Screening films with (110) faces by ionisation energy

Which of 15 films with (110) faces has an ionisation energy of 4.8 eV, within 0.1 eV? We calculate the ionisation energy one candidate at a time with PBE+D3(BJ) in VASP 6.6.1. We relax the crystal structures with PBE before these calculations.

The table shows the band gap of every candidate, taken from earlier calculations.

```
candidate     crystal structure                     film  band gap (eV)
GaSb(110)           zinc blende                    8.8 Å          0.513
CdSe(110)           zinc blende                    6.6 Å          1.453
InAgSe2(110)              I-42d                    4.4 Å          1.812
SrCa2F6(110)               Immm                   13.0 Å          6.484
AlCuTe2(110)              I-42d                    8.6 Å          0.992
SnSiO4(110)            I4_1/amd                    7.0 Å          1.682
CdTe(110)           zinc blende                   11.7 Å          1.258
Si4SO7(110)                   –   12 Å, S at the surface          3.080
LaSO(110)                  Cmce                    5.4 Å          2.140
NaAgO(110)         half-Heusler                    4.0 Å          0.713
Li3As(110)                Fm-3m                   19.5 Å          1.180
ZnGeP2(110)               I-42d                    5.8 Å          0.328
Si4SeO7(110)                  –  12 Å, Se at the surface          2.669
Ge2N2O(110)                Imm2                   11.8 Å          1.685
MgO(110)              rock salt                    4.5 Å          1.217
```

The choice follows a trend from earlier results for films with (110) faces: where the band gap is larger, the ionisation energy is mostly higher.

First we calculate InAgSe2(110) and obtain 5.9 eV.

The last value lies above the target, so the next candidate needs a smaller band gap. We choose GaSb(110) (0.513 eV), which gives 4.5 eV.

A linear estimate from the last two results suggests a band gap of roughly 0.791 eV. The closest remaining candidate is NaAgO(110), with 0.713 eV, whose calculation yielded 4.8 eV.

This crystal meets the criterion, and the search closes.